Looking through crystals of three elements for a suitable density

The question here is which of 13 crystals of three elements has a density of 5.02 g/cm³, within 0.20 g/cm³. The density is calculated one candidate at a time with PW91 in Quantum ESPRESSO 7.5.

The following table gives the mean atomic mass of all candidates, which is known beforehand.

| candidate | mean atomic mass (u) |
|---|---|
| Pb2SeS (Pmm2) | 131.36 |
| LaRhSi3 (I4mm) | 65.22 |
| CaBrCl (half-Heusler) | 51.81 |
| Ta2Si3Ge (Amm2) | 86.46 |
| ZrHfO4 (P-4m2) | 55.62 |
| PbZrO3 (P4mm) | 69.28 |
| YNiBi (half-Heusler) | 118.86 |
| AgGaS2 (R3m) | 60.43 |
| Si6GeSn (P-42m) | 44.98 |
| Ta2VC3 (Immm) | 74.81 |
| MgAuSn (half-Heusler) | 113.33 |
| LaIrSi3 (I4mm) | 83.08 |
| ZrVC2 (P4/mmm) | 41.55 |

For crystals of three elements, previous calculations suggest that a higher mean atomic mass usually goes together with a higher density. The search made use of this trend.

CaBrCl is calculated first, with a result of 3.07 g/cm³.

The value is too low. The next choice is therefore PbZrO3, which has a higher mean atomic mass of 69.28 u, and its result is 7.70 g/cm³.

The last two results give a straight line. The target lies at a mean atomic mass of about 59.17 u. Of the candidates left, AgGaS2 is closest (60.43 u). It gives 5.12 g/cm³.

The result is within the tolerance, which means this crystal is the answer, found after three runs.